Aim of this series: the thickness of a film with (100) faces giving ScInO3 (C2/m) an electron affinity of 4.121 eV within 0.004 eV, found from runs with PBEsol in VASP. Only the settings 5.7, 11.5, 17.2 and 23 Å were available for runs.

A first calculation at 11.5 Å gave 4.157 eV. Since the value was too high and one run gave no direction, the next run was placed at 23 Å. Result: 4.114 eV. Since the target fell between the runs at 11.5 Å and 23 Å, a run at 17.2 Å was made next. Result: 4.123 eV. That met the target within the tolerance. The search was closed after three runs.